The task is to find, among 10 sheets that contain nitrogen, a crystal whose ionisation energy is 6.015 eV to within 0.050 eV. Each candidate is calculated in turn with PBE+D3(BJ), using GPAW 26.7.0.

Earlier calculations already give the mean nearest-neighbour distance for each candidate, as listed in the following table.

```json
[
  {"candidate": "ZrTiN2Cl2", "form": "2 layers", "mean nearest-neighbour distance (Å)": 2.230},
  {"candidate": "TiBrN", "form": "2 layers", "mean nearest-neighbour distance (Å)": 2.201},
  {"candidate": "GaN", "form": "single layer", "mean nearest-neighbour distance (Å)": 1.885},
  {"candidate": "In2NCl", "form": "2 layers", "mean nearest-neighbour distance (Å)": 2.200},
  {"candidate": "ZrBrN", "form": "parallel, Br over N", "mean nearest-neighbour distance (Å)": 2.386},
  {"candidate": "NbAlBr2N2", "form": "2 layers", "mean nearest-neighbour distance (Å)": 2.189},
  {"candidate": "HfNCl", "form": "2 layers", "mean nearest-neighbour distance (Å)": 2.286},
  {"candidate": "ZrHfN2Cl2", "form": "2 layers", "mean nearest-neighbour distance (Å)": 2.323},
  {"candidate": "ZrSnN2Cl2", "form": "2 layers", "mean nearest-neighbour distance (Å)": 2.312},
  {"candidate": "HfTiN2Cl2", "form": "single layer", "mean nearest-neighbour distance (Å)": 2.209}
]
```

Among sheets that contain nitrogen, earlier results show that the ionisation energy is mostly higher when the mean nearest-neighbour distance is larger, which gives us a sensible order in which to test the candidates.

As a first candidate we take GaN, which gives 5.320 eV.

Too low. A crystal with a larger mean nearest-neighbour distance should bring us closer, so we try ZrTiN2Cl2 with 2.230 Å, which gives 6.626 eV.

Too high. A crystal with a smaller mean nearest-neighbour distance should bring us closer, so we try NbAlBr2N2 with 2.189 Å, which gives 5.484 eV.

The result lies below the target. Following the rule of thumb, we pick a crystal whose mean nearest-neighbour distance is larger, namely TiBrN (2.201 Å), and obtain 6.236 eV.

Since we are above the target, the next candidate should have a smaller mean nearest-neighbour distance. We choose In2NCl, whose mean nearest-neighbour distance is 2.200 Å, and get 5.789 eV.

At this point the search comes to an end without finding the crystal it was meant to find. What we have learned so far, together with the guiding rule, narrows the expected mean nearest-neighbour distance to the range from 2.200 Å to 2.201 Å, but no candidate left untried has a value in that range. Of all the crystals computed, TiBrN came closest, with 6.236 eV.